## Thickness of a film with (010) faces as a means of setting the density of states near the Fermi level of TiMo2 (P2_1/m)

The question taken up next concerns TiMo2 (P2_1/m): which thickness of a film with (010) faces gives it a density of states near the Fermi level of 1.026 states/eV per atom, to within 0.020 states/eV per atom? It is settled by calculations with PBEsol in Quantum ESPRESSO. Calculations are available at 4.4, 6.6, 8.8 and 11 Å and at no other settings.

The first run, at 8.8 Å, gives 1.088 states/eV per atom.
Because one result cannot indicate the direction, and this one lies above the target, a second point at 4.4 Å is calculated. It comes out at 1.435 states/eV per atom.
That step moved the value away from the target. The search therefore turns to the other side, to 11 Å, which gives 1.015 states/eV per atom.
The target of 1.026 states/eV per atom is thereby met within the tolerance, after three runs in all.